Poisson's ratio of BN (zinc blende) versus biaxial strain in the (001) plane: search for a target value

We search for the biaxial strain in the (001) plane that brings the Poisson's ratio of BN (zinc blende) to 0.163, within 0.002, using PBEsol calculations in Quantum ESPRESSO 7.5. The available settings are limited to -4.5, -3, -1.5 and 0 %.

A first run at 0 % gives 0.123.

With the value of the first run too low at the extreme setting, the search can proceed in one direction only. It continues with -3 %, giving 0.149.

A linear estimate from the last two runs gives about -4.6 %. The closest setting available is -4.5 %, which yields 0.163.

The result meets the target of 0.163 within tolerance, so the search stops here, after three runs.

The runs described above are collected below in the order performed.

| strain (%) | Poisson's ratio |
|---|---|
| 0 | 0.123 |
| -3 | 0.149 |
| -4.5 | 0.163 |